YSc4In3N8 (Pm): the biaxial strain in the (001) plane required for a prescribed volume per atom

For YSc4In3N8 (Pm), we searched for the biaxial strain in the (001) plane yielding a volume per atom of 12.62 Å³ within 0.03 Å³, with each run calculated at the r2SCAN level in VASP. Runs can be carried out only at -1.6, -0.8, 0, +0.8 and +1.6 %, with no intermediate settings.

Starting at 0 %, we obtain 12.33 Å³. So far the value is too low. It is known that stretching a crystal usually gives it more volume, and the search therefore continues with +1.6 %, for which we obtain 12.63 Å³. The value is within the tolerance, which ends the search. Interpolated between the runs, the setting giving precisely 12.62 Å³ lies at about +1.547 %.